The search seeks, among 10 crystals that contain silver, one with a mean nearest-neighbour distance of 2.889 Å to within 0.020 Å, calculating each candidate in turn with PET-OMat-S in UPET. For each candidate the mean atomic mass is known beforehand:

```
candidate	mean atomic mass (u)
ZrAg2PbS4 (C2/m)	80.3
Al8NiAg7 (Pm-3m)	64.4
Ca2Ga3Ag3 (Pm)	76.6
AgAu (Pmmn)	152.4
Co2CuAg (P3m1)	72.3
AgPb (CsCl type)	157.5
NaAgH2S2 (Pccm)	32.8
SrAgAs (P6_3/mmc)	90.1
GaCu3Ag3Sb (R3m)	88.2
Ni3Cu2AgSn2 (Pmm2)	81.1
```

Candidates are selected according to a trend among crystals that contain silver: earlier results show that a higher mean atomic mass mostly goes with a larger mean nearest-neighbour distance.

For Co2CuAg, the first candidate, the mean nearest-neighbour distance comes out as 2.502 Å.

To raise the result, SrAgAs, with a higher mean atomic mass of 90.1 u, is calculated next: 2.888 Å.

This crystal meets the criterion, and the search concludes after two runs.